Task: set the pressure so that the change in volume per atom of AlGa3O6 (Cm) is -5.77 %, within 0.20 %. Method: PBE. Program: SIESTA 5.4.2. Only the settings 2.5, 5, 7.5 and 10 GPa can be computed.

At 7.5 GPa, the first run gives -4.38 %.

Above the target. One point gives no direction. Second run at 10 GPa: -5.67 %.

The target -5.77 % is met within the tolerance. The search ends here.